Finding the biaxial strain in the (010) plane that gives Mg3ZnO4 (Pmm2) a target mean nearest-neighbour distance

At which biaxial strain in the (010) plane does the mean nearest-neighbour distance of Mg3ZnO4 (Pmm2) come to 2.06 Å, within 0.01 Å? This was determined from PET-OMat-S calculations in UPET 0.3.1. It should be kept in mind that calculations are possible at -1.5, -0.75, 0, +0.75 and +1.5 % and at no other settings.

At 0 %, a value of 2.03 Å is obtained. The value so far is too low. Since stretching a crystal usually moves its atoms apart, the next run uses +0.75 %, which gives 2.04 Å. A linear estimate from the last two runs puts the target at about +2.25 %. The closest setting available, +1.5 %, was used and gives 2.06 Å. With this, the tolerance is satisfied and the search was stopped.